You want to know what biaxial strain in the (100) plane brings the minimum direct gap of SiO2 (rutile) to 5.737 eV, give or take 0.040 eV. I find out with LDA (VWN) in FLEUR MaX-R8.1. Before these calculations, PBEsol serves to relax the crystal structures. I can run the calculations at -1.6, -0.8, 0, +0.8 and +1.6 % and at no other settings.

The first run, at 0 %, gives 5.351 eV.

The value is too low. With only one run I cannot tell the direction, so I try -1.6 % next and get 5.736 eV.

That result is close enough to 5.737 eV, and the search ends after two runs.